# Selecting from films with (110) faces that contain copper by work function

Which of 9 films with (110) faces that contain copper has a work function of 4.520 eV, within 0.070 eV? The work function is calculated with PBEsol in the unnamed plane-wave code, one candidate at a time. For each candidate, the mean nearest-neighbour distance is known from earlier calculations:

| candidate | crystal structure | film | mean nearest-neighbour distance (Å) |
|---|---|---|---|
| Mg3CuO4(110) | – | 12 Å, Cu at the surface | 2.051 |
| Al6Co5Ni4Cu5(110) | – | 10 Å, Ni at the surface | 2.397 |
| Cu(110) | – | 11 Å, Cu at the surface | 2.468 |
| SrCu2Sb2(110) | P4/nmm | 6.8 Å | 2.724 |
| NiCuO4(110) | Imma | 7.9 Å | 1.823 |
| CuSe(110) | zinc blende | 5.7 Å | 2.299 |
| Al2NiCu(110) | P4/mmm | 6.1 Å | 2.468 |
| ZnCuAgPt(110) | – | 9 Å, Ag at the surface | 2.595 |
| Zr2Cu(110) | C2/m | 6.0 Å | 2.615 |

In earlier results for films with (110) faces that contain copper, mean nearest-neighbour distance and work function mostly move in opposite directions, a larger mean nearest-neighbour distance coming with lower values of work function. The next candidate is chosen accordingly.

Calculated first, CuSe(110) gives 5.639 eV. This is above the target. A candidate with a larger mean nearest-neighbour distance should help, and Zr2Cu(110) has one, at 2.615 Å. Its result is 3.457 eV. Too low. Moving to a smaller mean nearest-neighbour distance, the next candidate is Cu(110) (2.468 Å), which yields 4.495 eV. The search therefore ends here with the crystal sought.